A search over the pressure for a target density of Hf (hcp)

This search targets a density of 18.9 g/cm³ (within 0.3 g/cm³) for Hf (hcp) by varying the pressure. All runs use PBEsol in the unnamed plane-wave code. Only the settings -2, -1, 0, 1.8, 4.2, 9, 18, 30, 45 and 60 GPa could be computed, so the answer has to be chosen from among them.

I begin at 18 GPa, where I find 15.6 g/cm³.

At this point my result was too low. It is known that pressure raises the density, so the next setting I chose was 60 GPa, and it yielded 18.8 g/cm³.

This is close enough to 18.9 g/cm³ to meet the tolerance, and I stopped there.